# Identification of a crystal with a specified band gap among crystals that contain nitrogen

PBEsol calculations in SIESTA are used to identify, among 8 crystals that contain nitrogen, a crystal whose band gap equals 2.24 eV within 0.09 eV. One candidate is calculated at a time.

Known values of the mean atomic mass are given for all candidates in the following table.

| candidate | structure | mean atomic mass (u) |
|---|---|---|
| Ga2InBN4 | Cm | 40.14 |
| YScAlN3 | P3m1 | 33.81 |
| TiNbMo2N4 | P3m1 | 48.59 |
| SiGe5N8 | I-4 | 35.95 |
| ZrHfTiN3 | Imm2 | 59.93 |
| ScBN2 | R3m | 20.95 |
| NbMoN2 | P4/mmm | 54.22 |
| YSc2Al2N5 | Immm | 30.28 |

Candidates are selected on the basis that, for crystals that contain nitrogen, earlier results mostly link a higher mean atomic mass with a smaller band gap.

For ZrHfTiN3, chosen as the starting candidate, the band gap is found to be 0.00 eV. The result lies below the target, and the next candidate is therefore YScAlN3, whose mean atomic mass is lower at 33.81 u. A value of 0.20 eV is obtained. The value falls short of the target, so a candidate with a lower mean atomic mass is chosen. For ScBN2 (20.95 u), 2.49 eV is obtained. The result lies above the target, and the next candidate is therefore YSc2Al2N5, whose mean atomic mass is higher at 30.28 u. A value of 0.40 eV is obtained. The search was concluded without a match. Based on the results obtained and the selection rule applied, the sought crystal is expected to have a mean atomic mass between 20.95 u and 30.28 u, but no untried candidate falls within this interval. The closest result, 2.49 eV, was obtained for ScBN2.